Longitudinal speed of sound across crystals of three elements

The question is which of 12 crystals of three elements has a longitudinal speed of sound of 4.514 km/s, within 0.200 km/s. I calculated the longitudinal speed of sound for one candidate at a time, with PET-OMat-S in UPET. Each candidate's volume per atom is known from earlier calculations, as follows:

```
candidate	volume per atom (Å³)
TiVN2 (P-3m1)	9.2
NbSi5C6 (P3m1)	11.1
CoSnF6 (Fm-3m)	16.5
CoRuSi2 (P4/mmm)	11.8
MnFe2Pt (P-6m2)	12.7
LiYTe2 (R-3m)	28.8
TaNbRh6 (P4/mmm)	14.8
Y2ScN3 (Immm)	13.7
Zr2TiN3 (Immm)	11.4
HfWB (P3m1)	14.8
Li4BrCl3 (R-3m)	18.0
ZnTl2Cl4 (P2_1)	32.4
```

Earlier results for crystals of three elements show that those with a larger volume per atom mostly have a lower longitudinal speed of sound. I used that to choose among the candidates.

1. I started with TiVN2, which gives 9.165 km/s.
2. The result is above the target. I moved to a crystal with a larger volume per atom, Li4BrCl3 with 18.0 Å³. It comes out at 4.694 km/s.

This is the one. The search among the crystals stops here.